At which pressure does the minimum optical phonon frequency of Al2PN (P3m1) come to 179.04 cm⁻¹, within 2.00 cm⁻¹? Calculations with PET-OMat-S in UPET 0.3.1 answer this. The accessible settings are limited to 0, 5, 10 and 15 GPa.

Run 1 at 0 GPa: 149.13 cm⁻¹. The extreme setting used first gave a value below the target, so the search continues on one side only, with 5 GPa. The result is 152.65 cm⁻¹. Continuing in the same direction, the run at 15 GPa gives 187.13 cm⁻¹. Since the target falls between the values at 5 GPa and 15 GPa, 10 GPa is chosen next. Result: 177.73 cm⁻¹. The result meets the target of 179.04 cm⁻¹ within tolerance. The search ends after four runs.